## Finding the strain along [0001] under uniaxial stress at which VW7N8 (P3m1) reaches a target mean nearest-neighbour distance

Question: at which strain along [0001] under uniaxial stress does the mean nearest-neighbour distance of VW7N8 (P3m1) reach 2.1514 Å, within 0.0006 Å? Calculations with PET-MAD-S 1.6 in UPET 0.3.1 answer it. Runs are possible only at -0.75, 0, +0.75 and +1.5 %.

The first run, at -0.75 %, gives 2.1474 Å.

The value so far is too low. Since stretching a crystal usually moves its atoms apart, the next run uses +0.75 %. It gives 2.1553 Å.

A straight line through the last two results puts the target at roughly +0.01 %. At 0 %, the nearest setting available, the value is 2.1516 Å.

This lies within the tolerance, so the search ends after three runs.